### Searching among films with (11-20) faces for a target ionisation energy

Which of 12 films with (11-20) faces has an ionisation energy of 4.782 eV, within 0.050 eV? The ionisation energy is calculated for one candidate at a time, with revPBE+D3(BJ) in VASP 6.6.1. Before the present calculations, all structures were relaxed with PBE. Values of the band gap from earlier calculations are available for all candidates and are listed below.

```
candidate          crystal structure             film  band gap (eV)
GaIn2SbAs2(11-20)               P3m1            8.8 Å            0.8
GaAlAs2(11-20)                   R3m           12.2 Å            1.0
Ge3Sn(11-20)                     R3m  4.2 Å, H-capped            1.6
In2SbP(11-20)                    R3m            8.9 Å            0.9
AlBAs2(11-20)                    R3m            7.4 Å            0.7
MgCdSeS(11-20)                   R3m            8.4 Å            2.3
MgZnSeS(11-20)                  P3m1           10.1 Å            2.6
Cd2SeS(11-20)                   P3m1            8.6 Å            1.8
AlGaInAs3(11-20)                P3m1            6.3 Å            0.5
AlGaCu2O4(11-20)               P-3m1            7.4 Å            0.9
AlInAs2(11-20)                   R3m            8.4 Å            1.3
CaAl2Ge2(11-20)                P-3m1            8.4 Å            0.4
```

Since earlier results for films with (11-20) faces show that a larger band gap mostly comes with a higher ionisation energy, the candidates are chosen with this in mind. The first candidate is MgCdSeS(11-20), and its ionisation energy comes out as 6.084 eV. Too high. We move to a smaller band gap and take In2SbP(11-20), whose band gap is 0.9 eV. The result is 4.764 eV. The result falls within the tolerance, and the search among the crystals stops here after two runs.